The task is to find the biaxial strain in the (0001) plane at which SiC (P6_3mc) has a band gap of 2.63 eV, to within 0.01 eV. Calculations with r2SCAN, run in GPAW, are used for this. The structures were not relaxed with the method used here but were obtained earlier with PBEsol. Only the settings 0, +1.5, +3 and +4.5 % can be computed.

The first run, at +3 %, gives 2.38 eV.
With the value below the target and no trend yet known, the next run is at +1.5 %. It yields 2.60 eV.
The direction was right, but the value is still short of the target. A run further along, at 0 %, gives 2.63 eV.
The result lies within the tolerance of the target value, and the search stops after three runs.